Setting the reflectance at 589 nm of P (R-3m) by biaxial strain in the (0001) plane

This search uses LDA in Elk 10.4.9 to find out at which biaxial strain in the (0001) plane the reflectance at 589 nm of P (R-3m) comes to 62.18 %, within 0.10 %. The geometries come from an earlier relaxation with r2SCAN+D3(BJ). Runs can be done only at -3, -2, -1 and 0 %, and at no other settings.

The first run, at -3 %, gives 60.62 %. Run one used an extreme setting, and its value was too low. That leaves settings on one side only, and -1 % comes next, giving 62.22 %. Close enough to 62.18 %, so no further runs are needed. To hit 62.18 % exactly, interpolation between the runs suggests about -1.05 %.